Here we look for a crystal among 10 zirconium vacancies with a defect formation energy of 6.137 eV, within 0.200 eV, calculating the defect formation energy with PBE+D3(BJ) in VASP 6.6.1 candidate by candidate.

For each candidate, the maximum shift of a host atom is known from earlier calculations:

| candidate | crystal structure | defect | max. shift of a host atom (Å) |
|---|---|---|---|
| ZrHfTeS3 | P3m1 | Zr vacancy, cell of 23 atoms | 0.32 |
| ZrSnSe2S2 | Pm | Zr vacancy, cell of 23 atoms | 0.78 |
| ZrSnS4 | P3m1 | Zr vacancy, cell of 23 atoms | 0.91 |
| ZrMoS4 | Pmma | Zr vacancy, cell of 23 atoms | 0.60 |
| ZrTiSe4 | P2/m | Zr vacancy, cell of 23 atoms | 0.44 |
| ZrSe2 | CdI2 type | Zr vacancy, cell of 26 atoms | 1.05 |
| ZrS2 | CdI2 type | Zr vacancy, cell of 26 atoms | 0.98 |
| ZrSnTe4 | P3m1 | Zr vacancy, cell of 23 atoms | 1.25 |
| ZrIN | R-3m | Zr vacancy, cell of 23 atoms | 0.19 |
| ZrTiSe2S2 | P-3m1 | Zr vacancy, cell of 23 atoms | 0.03 |

Earlier results for zirconium vacancies show that those with a larger maximum shift of a host atom mostly have a lower defect formation energy, which helps guide the choice.

First up is the Zr vacancy in ZrTiSe2S2, with a result of 8.763 eV.

To bring the value down, a crystal with a larger maximum shift of a host atom is needed. The Zr vacancy in ZrTiSe4, with a maximum shift of a host atom of 0.44 Å, gives 6.123 eV.

That matches 6.137 eV within the tolerance, so this crystal is the one sought, found after two runs.